Runs with r2SCAN-L in VASP are made on 8 crystals of space group I-42d, one candidate at a time, to find one with a minimum direct gap of 2.2 eV to within 0.1 eV. For each candidate, the mean nearest-neighbour distance from previous calculations is listed below.

```json
[
  {"candidate": "ZnBeS2", "mean nearest-neighbour distance (Å)": 2.171},
  {"candidate": "MgHgTe2", "mean nearest-neighbour distance (Å)": 2.804},
  {"candidate": "CuPN2", "mean nearest-neighbour distance (Å)": 1.764},
  {"candidate": "MgHgS2", "mean nearest-neighbour distance (Å)": 2.472},
  {"candidate": "CdGeP2", "mean nearest-neighbour distance (Å)": 2.401},
  {"candidate": "Ga2SiS", "mean nearest-neighbour distance (Å)": 2.393},
  {"candidate": "GePbP2", "mean nearest-neighbour distance (Å)": 2.485},
  {"candidate": "ZnBeO2", "mean nearest-neighbour distance (Å)": 1.742}
]
```

For crystals of space group I-42d, earlier data show a smaller minimum direct gap mostly accompanying a larger mean nearest-neighbour distance. That trend informs which candidate comes next. We begin with GePbP2. Its minimum direct gap is calculated as 0.3 eV. The value falls short, so we pick CuPN2, with a smaller mean nearest-neighbour distance of 1.764 Å. Result: 2.2 eV. This crystal meets the target of 2.2 eV, so no further candidates need checking.